## Finding the share of Cd replaced by Hg that gives CdNi2Pb (P-6m2) a set lattice parameter a

PBE calculations in VASP are used to find the share of Cd replaced by Hg at which CdNi2Pb (P-6m2) has a lattice parameter a of 5.3098 Å, to within 0.0020 Å. Only the settings 0, 33.3, 66.7 and 100 % are open for runs.

The first run, at 0 %, gives 5.3016 Å.

The first run used a setting at one end of the available range, and its value came out too low. Only settings on one side remain, so the next run uses 66.7 %. It gives 5.3179 Å.

A straight line through the last two runs reaches the target at about 34 %. Nearest available setting: 33.3 %, giving 5.3097 Å.

That is near enough to 5.3098 Å, so the search ends after three runs.